Question: at which biaxial strain in the (0001) plane does the maximum zone-centre phonon frequency without LO shift of Al2AsP (R3m) reach 412.19 cm⁻¹, within 1.00 cm⁻¹? Calculations with PET-MAD-S 1.6 in UPET 0.3.1 answer it. Runs are available only at -2.4, -1.2, 0, +1.2 and +2.4 %.

The first run is at +1.2 %. It gives 408.57 cm⁻¹. That is too low. One run does not show which way to go. A second run is made at 0 %. It gives 412.80 cm⁻¹. This meets the target of 412.19 cm⁻¹. No further runs.